**Strain along [11-20] under uniaxial stress required for a target mean nearest-neighbour distance in ZnTe (wurtzite)**

The aim was a mean nearest-neighbour distance of 2.6077 Å for ZnTe (wurtzite), with a tolerance of 0.0007 Å, reached by varying the strain along [11-20] under uniaxial stress. All runs were done in GPAW at the PBEsol level. Runs were available for -2, -1, 0, +1 and +2 %, and only for these.

At +2 %, the starting point, the result was 2.6210 Å. It is known that stretching a crystal usually moves its atoms apart. With the value too high, 0 % was chosen next and gave 2.6204 Å.

Moving in the same direction, the next run was at -2 %, which gave 2.6078 Å. The search ended here, since the result was within the tolerance.